Let us find, among 11 crystals of space group C2/m that contain oxygen, one whose band gap is 2.89 eV within 0.10 eV. We calculate the candidates one by one with PBE in Quantum ESPRESSO. From earlier calculations we already know the formation energy of every candidate:

| candidate | formation energy (eV/atom) |
|---|---|
| CsLuS2O8 | −2.1044 |
| Ba2TaBiO6 | −2.5231 |
| MnFeS2O8 | −1.3185 |
| TiV2CrO8 | −2.4056 |
| Na2VPtO4 | −1.4326 |
| Li3Ti2SbO6 | −2.0741 |
| V4Ag2O11 | −1.9256 |
| Na2RuO3 | −1.3077 |
| LaY5Nb2O14 | −3.3102 |
| HfSiSn2O8 | −2.2509 |
| Mn2Co4NiPdO8 | −0.9239 |

Among crystals of space group C2/m that contain oxygen, a higher formation energy has mostly gone with a smaller band gap in earlier results, which tells us where to look. The first candidate is Na2VPtO4. Its band gap comes out as 0.00 eV. Since the result is too low, Ba2TaBiO6 comes next. Its formation energy of −2.5231 eV/atom is lower. The calculation gives 2.57 eV. This is too low, so a crystal with a lower formation energy is chosen next: LaY5Nb2O14, with a formation energy of −3.3102 eV/atom. It gives 2.95 eV. That matches the target of 2.89 eV, so the search ends with this crystal.